Sought: the biaxial strain in the (001) plane that gives BiBrO (Pnma) a density of 7.37 g/cm³ ± 0.01 g/cm³. Method: r2SCAN. Program: the unnamed code. Calculations are available only at 0, +0.75, +1.5 and +2.25 %.

The first run, at +0.75 %, gives 7.44 g/cm³.
It is known that stretching a crystal usually lowers its density. As the value so far is too high, the search continued with +2.25 %. The result was 7.28 g/cm³.
A straight line through the last two runs reaches the target at about +1.41 %. The nearest available setting is +1.5 %, which gives 7.36 g/cm³.
This satisfies the tolerance for the target value 7.37 g/cm³, and the search ends after three runs.